## Searching over biaxial strain in the (0001) plane for a target minimum direct gap in Al2GaAs3 (P3m1)

For Al2GaAs3 (P3m1), we look for the biaxial strain in the (0001) plane that gives a minimum direct gap of 1.54 eV (within 0.02 eV). Calculations with G0W0@PBE in VASP will tell us. Keep in mind where the structures come from. They were relaxed earlier with r2SCAN. Keep in mind that we cannot pick any setting we like. Runs exist for 0, +0.5, +1 and +1.5 % and nothing else.

Run one, at 0 %, gives 1.91 eV. We started at the extreme setting. The value was too high. So we can only move in one direction, and +1 % comes next. It gives 1.66 eV. Draw a straight line through the last two runs. It reaches the target at about +1.48 %. The nearest available setting is +1.5 %. It gives 1.53 eV. The result lies within the tolerance. The search is over after three runs.

Here is the full list of runs. The order is the order of calculation.

<table>
<tr><th>strain (%)</th><th>minimum direct gap (eV)</th></tr>
<tr><td>0</td><td>1.91</td></tr>
<tr><td>1</td><td>1.66</td></tr>
<tr><td>1.5</td><td>1.53</td></tr>
</table>